Which of 11 crystals of space group C2 has an effective electron mass of 0.103 mₑ, within 0.005 mₑ? To answer this, we run HSE06 calculations in the unnamed code, one candidate at a time.

The table below lists the band gap for each candidate, taken from earlier calculations.

| candidate | band gap (eV) |
|---|---|
| AlGaCu2Te2Se2 | 1.545 |
| Cu2B2Te3S | 1.627 |
| Al2Cu2Te3S | 2.098 |
| Cd2Ge2AsP3 | 1.355 |
| Cd2Ge2As3P | 0.743 |
| GaAg2BSe2S2 | 2.311 |
| In2Cu2SeS3 | 1.180 |
| Zn3Si2GeP6 | 1.352 |
| Zn3SiGe2P6 | 1.126 |
| In2Cu2Se3S | 0.955 |
| In2Cu2Te3S | 1.017 |

To choose the next candidate, I rely on earlier results for crystals of space group C2: those with a larger band gap mostly have a larger effective electron mass.

1. For the first candidate, Cu2B2Te3S, we obtain 0.375 mₑ.
2. Since the last value is too high, the next candidate is Cd2Ge2As3P, with a smaller band gap of 0.743 eV. We obtain 0.052 mₑ.
3. We fit a straight line to the last two results and obtain a band gap of about 0.883 eV for the target. The closest remaining candidate, In2Cu2Se3S with 0.955 eV, gives 0.100 mₑ.

That is close enough to 0.103 mₑ, and the search ends with this crystal.